I sought the thickness of a film with (10-10) faces at which the ionisation energy of AlAs (wurtzite) comes to 5.77 eV with a tolerance of 0.01 eV, running HSE06 calculations in VASP at several settings. The atomic positions and cell shapes are those obtained by an earlier relaxation with LDA. Calculations are available only at the following settings: 3.4, 6.9, 10.3 and 13.8 Å.

The first run, at 6.9 Å, gives 5.83 eV.

The result exceeds the target. To learn which way to proceed, I ran a second calculation at 10.3 Å, with the result 5.79 eV.

The direction was right, the distance too small. Going on to 13.8 Å, I find 5.77 eV.

The result falls within the tolerance, and three runs were enough to reach it.